**Searching crystals that contain ruthenium for a given elastic constant C12**

Which of 17 crystals that contain ruthenium has an elastic constant C12 of 141.57 GPa, within 4.00 GPa? The elastic constant C12 is calculated with PBEsol in VASP 6.6.1, one candidate at a time.

From earlier calculations, the formation energy is known for every candidate:

```
candidate,formation energy (eV/atom)
Co2RuSi3 (P4/mmm),-0.58
Hf2RuC (P6_3/mmc),-0.59
RhRu (P-3m1),-0.01
NbRuMo2 (P4/mmm),0.05
NiIrRu2 (P-6m2),0.08
Al8Pt3Ru5 (Pm-3m),-0.88
AgRu3 (Cu3Au type),0.62
Ti3Ru2W (P4/mmm),-0.49
TiTaRuW (F-43m),-0.13
Ta2NbRu3 (P4/mmm),-0.27
CoRu2W (P4/mmm),-0.03
TaAlRu2 (Heusler),-0.71
CoNiRu (P3m1),0.16
RuWSi2 (Heusler),-0.23
AlCuIrRu (P4mm),-0.17
NbRuSi (half-Heusler),-0.33
Zr2RuN (P6_3/mmc),-1.04
```

Among crystals that contain ruthenium, a higher formation energy has mostly gone with a higher elastic constant C12 in earlier results. The choice follows this trend. The first candidate is RuWSi2, with an elastic constant C12 of 190.47 GPa. The result exceeds the target, so a crystal with a lower formation energy follows. Al8Pt3Ru5, with -0.88 eV/atom, gives 142.17 GPa. That matches 141.57 GPa within the tolerance. The search stops after two runs.